This section describes a search among 12 crystals of space group I4/mmm that contain oxygen for a bulk modulus of 123 GPa (tolerance 3 GPa). Candidates were calculated sequentially with PBEsol in the unnamed plane-wave code.

The formation energy of each candidate, as known from earlier calculations, is listed in the table below.

| candidate | formation energy (eV/atom) |
|---|---|
| Ca4As2O | -1.7595 |
| Sr3Al2O6 | -2.9870 |
| Ba3Lu2O6 | -3.0729 |
| Ca4Bi2O | -1.5740 |
| Sr2AlO4 | -2.7470 |
| Ba2CuTeO6 | -1.8492 |
| Ba3Au2O6 | -1.5071 |
| Ba2Fe2Se2Cl2O | -1.4112 |
| Pb4Bi2O | -0.2319 |
| Ba3Sc2O6 | -3.1444 |
| CrRe2MoO12 | -1.7071 |
| Ba3Bi2O6 | -2.0671 |

Earlier results for crystals of space group I4/mmm that contain oxygen show that those with a higher formation energy mostly have a lower bulk modulus, and this trend was used to guide the choice of candidates. Starting with Pb4Bi2O, the calculated bulk modulus is 52 GPa. This is too low, so a crystal with a lower formation energy was chosen next: Ba2Fe2Se2Cl2O, with a formation energy of -1.4112 eV/atom. It gives 61 GPa. Since the result is too low, a candidate with a lower formation energy was selected, namely Sr2AlO4 (-2.7470 eV/atom), which gives 122 GPa. Its value matches the target of 123 GPa within the tolerance, so this is the crystal being looked for.